This search looks among 10 crystals of space group P3m1 that contain nitrogen for one with a density of 6.178 g/cm³, within 0.300 g/cm³. Candidates are calculated one by one with PET-OMat-S in UPET 0.3.1. The candidates and their known mean atomic masses are listed below.

```
candidate   mean atomic mass (u)
TiTa2NbN4                     70
Hf4TiNbN6                     78
AlWN2                         60
ZrCrCN                        42
Al2InN3                       35
Ni2NCl                        42
GaIn2AsN2                     67
Zr2NbMo3N6                    54
TaNb2CN2                      68
ScAl4BN6                      21
```

Earlier results for crystals of space group P3m1 that contain nitrogen show a trend. Those with a higher mean atomic mass mostly have a higher density. We use this to guide the choice.

We start with Hf4TiNbN6, which gives 11.556 g/cm³.

The value exceeds the target. ZrCrCN, whose mean atomic mass is lower at 42 u, is calculated next. It gives 6.291 g/cm³.

This crystal meets the target. The search took two runs.